The task is to pick out, from 11 crystals that contain ruthenium, one with a density of states near the Fermi level of 0.71 states/eV per atom within 0.02 states/eV per atom. The candidates are calculated singly with PBEsol in SIESTA. The crystal structures were relaxed beforehand with r2SCAN. For guidance we have the mean atomic mass of all candidates, as follows:

| candidate | structure | mean atomic mass (u) |
|---|---|---|
| RuWO4 | Cmmm | 58.2 |
| NbAlRhRu | P4mm | 81.0 |
| Zr3Ru2MoSi3 | Amm2 | 72.9 |
| TiTaCuRu | P4mm | 98.4 |
| ZrHfRuN3 | P3m1 | 68.8 |
| RuB2 | Pmmn | 40.9 |
| Ca2ZrRuO6 | P4/mmm | 36.8 |
| Ba2TaRuO6 | P4/mmm | 65.3 |
| CrRuCN | P6_3mc | 44.8 |
| TiTaRu2 | P4/mmm | 107.7 |
| RuWN | P4/nmm | 99.6 |

Previous calculations on crystals that contain ruthenium show a pattern: where the mean atomic mass is higher, the density of states near the Fermi level is mostly higher as well. This steers our choice.

Our first calculation, for Zr3Ru2MoSi3, gives 0.35 states/eV per atom. The value is too low, so we went for TiTaRu2, which has a higher mean atomic mass of 107.7 u. It gives 0.81 states/eV per atom. Drawing a straight line through the two latest results, the target should sit at a mean atomic mass of roughly 100.1 u. Among those left, RuWN is nearest at 99.6 u. Its result is 0.70 states/eV per atom. With that, we have found the crystal we wanted, and no further candidates need checking.